**Screening crystals that contain copper for a given maximum atomic spin moment**

The aim was to find, among 9 crystals that contain copper, a crystal whose maximum atomic spin moment is 1.737 μB to within 0.008 μB. Each candidate was calculated separately using RPBE in GPAW 26.7.0. These values refer to structures relaxed beforehand with PBE.

The density of states near the Fermi level of each candidate is known from earlier calculations and is listed below.

| candidate | structure | DOS within 0.2 eV of the Fermi level (states/eV per atom) |
|---|---|---|
| AlCo2Cu | P3m1 | 0.8 |
| Co5Cu | P-3m1 | 1.0 |
| InCo2Cu | P3m1 | 0.8 |
| Co2CuAg | P3m1 | 0.6 |
| CoCu2Pt | Cmmm | 1.1 |
| Fe2Co3Cu3 | P-4m2 | 0.7 |
| Co2Cu | C2/m | 0.8 |
| Co3Cu | P-6m2 | 1.0 |
| CuRh | CsCl type | 1.3 |

For crystals that contain copper, previous results indicate that the density of states near the Fermi level and the maximum atomic spin moment tend to move in opposite directions: where the density of states near the Fermi level is higher, the maximum atomic spin moment is mostly smaller. This informs the order of candidates.

The calculation for Fe2Co3Cu3, the first candidate, gives 2.724 μB.

That is too high, so the next candidate should have a higher density of states near the Fermi level: Co5Cu, at 1.0 states/eV per atom. It gave 1.735 μB.

The result agrees with 1.737 μB, which identifies this crystal as the one sought.